## Searching among crystals of two elements for a given Debye temperature

I wanted to find out which of 15 crystals of two elements had a Debye temperature of 404.4 K, within 20.0 K. The candidates were calculated one at a time with PET-OMAD-S in UPET. From earlier calculations, the mean nearest-neighbour distance of every candidate was already known. These values are listed below.

| candidate | mean nearest-neighbour distance (Å) |
|---|---|
| AlMo (Cmmm) | 2.68 |
| YTe (WC type) | 3.07 |
| Li2O (antifluorite) | 1.98 |
| TaPt (P4/mmm) | 2.79 |
| MgRh (CsCl type) | 2.67 |
| B6Bi (R-3m) | 1.81 |
| MgAu3 (Cu3Au type) | 2.87 |
| K3P (P6_3/mmc) | 3.26 |
| TiO2 (C2/m) | 1.85 |
| Ta2Ag (Fmmm) | 2.79 |
| AuPd4 (R-3m) | 2.74 |
| MgPd3 (Cu3Au type) | 2.76 |
| ZrPt3 (Cu3Au type) | 2.82 |
| Si5Sn (P3m1) | 2.39 |
| SrSe (rock salt) | 3.10 |

For crystals of two elements, earlier results had shown that a larger mean nearest-neighbour distance mostly went with a lower Debye temperature. The next candidate was chosen with this in mind.

The search began with SrSe. Its Debye temperature came out as 255.2 K. This was too low, so a crystal with a smaller mean nearest-neighbour distance was chosen next: TaPt, whose mean nearest-neighbour distance was 2.79 Å. It gave 327.1 K. The last two results, joined by a straight line, pointed to a mean nearest-neighbour distance of about 2.46 Å. The next candidate was therefore Si5Sn, with 2.39 Å, and it gave 404.6 K. The result was within the tolerance, so this crystal was the one looked for.